### Picking from point defects in crystals that contain nitrogen a crystal with the right defect formation energy

I looked for one of 8 point defects in crystals that contain nitrogen with a defect formation energy of 9.3 eV within 0.4 eV, calculating the candidates one by one with PBEsol in Quantum ESPRESSO 7.5. Here are the outward shifts of the neighbours of the candidates, as known from previous calculations:

```json
[
  {"candidate": "Sc5AlInN7", "crystal structure": "Cm", "defect": "Sc vacancy (site 4 of 5), cell of 27 atoms", "mean outward shift of neighbours (Å)": 0.126},
  {"candidate": "Cu3N", "crystal structure": "ReO3 type", "defect": "N vacancy, cell of 31 atoms", "mean outward shift of neighbours (Å)": -0.107},
  {"candidate": "AlGa5N6", "crystal structure": "Cm", "defect": "Al-on-Ga antisite (site 1 of 5), cell of 36 atoms", "mean outward shift of neighbours (Å)": -0.048},
  {"candidate": "ZrHfN2", "crystal structure": "P4/mmm", "defect": "Hf-on-Zr antisite, cell of 32 atoms", "mean outward shift of neighbours (Å)": -0.033},
  {"candidate": "Al3P2N", "crystal structure": "P3m1", "defect": "Al vacancy (next to 3 N and 1 P), cell of 23 atoms", "mean outward shift of neighbours (Å)": 0.238},
  {"candidate": "AlGa2N3", "crystal structure": "Imm2", "defect": "Al vacancy, cell of 29 atoms", "mean outward shift of neighbours (Å)": 0.213},
  {"candidate": "Al6PN5", "crystal structure": "P3m1", "defect": "N vacancy (site 2 of 5), cell of 35 atoms", "mean outward shift of neighbours (Å)": -0.032},
  {"candidate": "WMo7N8", "crystal structure": "Cm", "defect": "Mo vacancy (site 5 of 5), cell of 31 atoms", "mean outward shift of neighbours (Å)": -0.006}
]
```

I chose candidates with one trend in mind: in earlier results for point defects in crystals that contain nitrogen, those with a larger outward shift of the neighbours tend to have a higher defect formation energy. I started with the N vacancy in Al6PN5, which came out at 5.8 eV. That is too low, so the next candidate had a larger outward shift of the neighbours: the Sc vacancy in Sc5AlInN7, at 0.126 Å. It gave 9.4 eV. With 9.4 eV, the Sc vacancy in Sc5AlInN7 is within range of 9.3 eV, which ended the search after two runs.